Pressure required for a target mean nearest-neighbour distance in MgH2 (rutile)

For MgH2 (rutile), the pressure is varied until the mean nearest-neighbour distance is within 0.008 Å of 1.780 Å. The runs use PBE in ABINIT 10.8.3. Results can be obtained for 0, 4, 8 and 16 GPa, and for no setting in between or beyond.

The search begins at 4 GPa, which gives 1.889 Å.

The value so far is too high. Since pressure usually brings the atoms closer together, the next setting is 16 GPa, which gives 1.785 Å.

This meets the target: at 16 GPa, the result is 1.785 Å, after two runs in total.